A screen of crystals of space group P3m1 for a chosen minimum optical phonon frequency

To find a crystal with a minimum optical phonon frequency of 115 cm⁻¹ (tolerance 3 cm⁻¹) among 12 crystals of space group P3m1, we calculated candidates individually with PBEsol in VASP.

The mean nearest-neighbour distance of each candidate, known from earlier calculations, is listed in the following table.

```
candidate	mean nearest-neighbour distance (Å)
TaSn2B	2.4192
SrHfCO	2.1312
Mg2SbCl	2.6149
Ga2SbAs	2.5077
Y3GaN4	2.1465
MgCd2O3	2.0890
NbGaN2	1.9808
Zn3CdO4	1.9884
AlIn3N4	2.0505
LaAgSO	2.3919
ZnGeN2	1.8733
MgCd5Te4Se2	2.7272
```

For crystals of space group P3m1, earlier results indicate that the minimum optical phonon frequency is mostly lower where the mean nearest-neighbour distance is larger. This served as a guide in the search.

Starting with SrHfCO, we obtain a minimum optical phonon frequency of 101 cm⁻¹. Next, Zn3CdO4 was chosen for its smaller mean nearest-neighbour distance of 1.9884 Å, since the previous value was too low. It yields 45 cm⁻¹. Contrary to expectation, Zn3CdO4 brought the result further away. Other factors besides the mean nearest-neighbour distance play a role, and the search goes on. Next, ZnGeN2 was chosen for its smaller mean nearest-neighbour distance of 1.8733 Å, since the previous value was too low. It yields 117 cm⁻¹. Since its value matches the target of 115 cm⁻¹ within the tolerance, this crystal is the one that was looked for.